The goal is the strain along [100] under uniaxial stress that brings the band gap of Al4SbAs2P (Pmm2) to 1.04 eV, within 0.01 eV. We calculate with rSCAN in VASP. The data set contains runs at 0, +0.8, +1.6 and +2.4 % only.

The first run, at 0 %, gives 0.99 eV. The search opens at the extreme setting, and the result falls short of the target. Settings on one side are all that is left, and the next run, at +0.8 %, yields 1.04 eV. The result is close enough to the target, and no further run is needed.